We look for the share of As replaced by Sb at which GaAs (zinc blende) has a lattice parameter a of 5.979 Å, within 0.020 Å. The runs use MACE-MPA-0 in MACE. Runs can be carried out at 0, 25, 50, 75 and 100 % and at no other setting.

A first calculation at 75 % returns 6.094 Å. Too high. To find the direction, a second run follows at 25 %, with the result 5.860 Å. From the last two runs, a straight line puts the target near 50 %. Taking the closest setting, 50 %, gives 5.979 Å. The result lies within the tolerance, and the search stops here, after three runs.